**Finding the right formation energy among crystals of space group Pm**

We want a crystal with a formation energy of -1.2891 eV/atom, within 0.0500 eV/atom, from a list of 11 crystals of space group Pm. Method: PBEsol, program: Quantum ESPRESSO 7.5, one candidate per run. The table below gives the volume per atom of each candidate, taken from earlier calculations.

```
candidate	volume per atom (Å³)
In2AgAu2Pd5	16.453
Ag3Au3Sn2	18.714
ZnCd4HgTe6	33.283
SiGe5N8	12.049
ZnHgS2O8	12.006
HfCoNi2Si4	12.854
AlGa2InBi2As2	28.363
ScAl2InN4	12.554
Na2TeH2O	17.585
BaSrTi2O6	12.279
HfTi7Si7Ge	14.932
```

Among crystals of space group Pm, a larger volume per atom mostly goes with a higher formation energy in earlier results. We use that to guide the choice.

We started with ScAl2InN4. Its formation energy comes out at -1.1022 eV/atom. Too high, so we chose ZnHgS2O8, with a smaller volume per atom of 12.006 Å³. It gives -1.2821 eV/atom. That matches -1.2891 eV/atom within the tolerance, so this is our crystal.